We determine the share of Co replaced by Ru at which Co3Ni2Si10 (Immm) has a lattice parameter b of 5.506 Å. The tolerance is 0.020 Å. Calculations use PBE as implemented in VASP. Calculations are available only at 0, 33.3, 66.7 and 100 %.

At 0 %, the first calculation yields 5.379 Å. Starting from the end of the range gives a value that falls short of the target. All remaining settings lie on one side. The next choice is 66.7 %, giving 5.618 Å. A linear estimate places the target near 35 %. The closest available setting is 33.3 %. The run gives 5.504 Å. The search is complete after three runs, as this result lies within the tolerance.